**Screening crystals of four elements by elastic constant C44**

We look for an elastic constant C44 of 34 GPa, within 2 GPa, among 10 crystals of four elements, calculating one candidate at a time with PBE+U in the unnamed plane-wave code.

Here is the mean nearest-neighbour distance of each candidate, as found in earlier calculations.

| candidate | mean nearest-neighbour distance (Å) |
|---|---|
| La2HfPbO6 (R-3) | 2.21 |
| Ba2TiPbO6 (P4/mmm) | 2.21 |
| GaInCu2O4 (P-3m1) | 1.94 |
| ScGaCu2O4 (P-3m1) | 1.93 |
| AlGaCu2O4 (P-3m1) | 1.92 |
| Sr2ZrNbO6 (P4/mmm) | 2.21 |
| La2SnPbO6 (R-3) | 2.21 |
| Li2ZrWO6 (P4/m) | 2.03 |
| La2ZrPbO6 (R-3) | 2.22 |
| La2TiPbO6 (R-3) | 2.13 |

Earlier results show a rule for crystals of four elements: if the mean nearest-neighbour distance is larger, the elastic constant C44 is mostly higher too. The choice follows this rule.

The first candidate is AlGaCu2O4, with an elastic constant C44 of 28 GPa.

That is too low, so the next crystal should have a larger mean nearest-neighbour distance: GaInCu2O4, with 1.94 Å. It gives 19 GPa.

The rule of thumb fails for GaInCu2O4: its result moved away from the target. The mean nearest-neighbour distance is not the whole story, so we go on. Since the value is too low, the next candidate has a larger mean nearest-neighbour distance: La2TiPbO6 with 2.13 Å, giving 33 GPa.

That is close enough to the target of 34 GPa, so this crystal is the answer.